# The pressure at which LiAl (Fd-3m) reaches a target lattice parameter a

We search for the pressure that sets the lattice parameter a of LiAl (Fd-3m) to 6.2299 Å within 0.0200 Å. Each run uses PBE in GPAW. Calculations are available only at 0, 4, 8 and 12 GPa.

The first run, at 8 GPa, gives 6.1010 Å. The current result is too low. It is known that pressure usually shortens the lattice parameters. This points to 0 GPa, which yields 6.3660 Å. A linear estimate places the target near 4.1 GPa. The closest available setting is 4 GPa. The run gives 6.2165 Å. It matches 6.2299 Å within the tolerance. The search ends after three runs.